Using PBEsol in GPAW, I calculated the work function for one candidate at a time, to find which of 11 films that contain silicon reaches 4.743 eV within 0.040 eV.

As a starting point, here are the mean nearest-neighbour distances of the candidates from earlier calculations.

| candidate | crystal structure | film | mean nearest-neighbour distance (Å) |
|---|---|---|---|
| NiIrSiGe(010) | Pmc2_1 | 11.8 Å | 2.3352 |
| TaSi2(001) | I4/mmm | 16.3 Å | 2.6022 |
| NiRuSi2(001) | P2_1 | 4.6 Å | 2.3572 |
| SrPtSi(001) | P2_13 | 9.7 Å | 2.5691 |
| NiPtSiGe(010) | P2_1/m | 5.3 Å | 2.3096 |
| Si3GeC2(100) | I-4m2 | 8.2 Å | 1.9568 |
| CoRuSiGe(110) | P4mm | 4.4 Å | 2.3440 |
| HfMoSi(010) | Pnma | 3.5 Å | 2.4664 |
| HfPdSi(010) | Pnma | 5.8 Å | 2.5259 |
| Ti2SiGe(100) | Pmn2_1 | 5.5 Å | 2.4836 |
| ZrTiSi2(010) | Pmc2_1 | 5.1 Å | 2.5087 |

In earlier results for films that contain silicon, the mean nearest-neighbour distances and work functions mostly move in opposite directions, a larger mean nearest-neighbour distance going with a smaller work function. I used this when choosing among the candidates.

For ZrTiSi2(010), the first candidate, the result was 3.981 eV. This value is too low. A smaller mean nearest-neighbour distance was called for, so I chose NiPtSiGe(010), at 2.3096 Å, which gave 4.738 eV. This is the crystal sought. The search took two runs in total.